# Finding the strain along [010] under uniaxial stress that gives ZrSi2N4 (Pm) the wanted minimum direct gap

For ZrSi2N4 (Pm), we search for the strain along [010] under uniaxial stress that gives a minimum direct gap of 2.08 eV within 0.02 eV, calculating each setting with LDA in SIESTA 5.4.2. Keep in mind that the geometries come from a PBE relaxation carried out beforehand. Keep in mind that calculations are available only at -3.6, -2.4, -1.2 and 0 %, so the answer has to be one of these settings.

The first run, at 0 %, gives 2.17 eV. Result of the first run, at an extreme setting: too high. Settings on one side are therefore excluded, and −2.4 % is run next. It gives 1.95 eV. Drawing a straight line through the last two results, we expect the target at about −1.0 %. The nearest setting we can use is −1.2 %, and it gives 2.08 eV. This meets the target of 2.08 eV within the tolerance, so no further runs are needed.